Target: a density of 6.647 g/cm³ for NbP (I4_1md), within 0.006 g/cm³. Calculations with PBEsol in VASP 6.6.1 search over strain along [110] under uniaxial stress. Only the settings -1.6, -0.8, 0, +0.8 and +1.6 % are available for runs.

Starting at 0 % gives 6.621 g/cm³. So far the result is too low, and stretching a crystal usually lowers its density. The search therefore moves to -0.8 %: 6.645 g/cm³. That is close enough to 6.647 g/cm³, within tolerance, so no further run is made.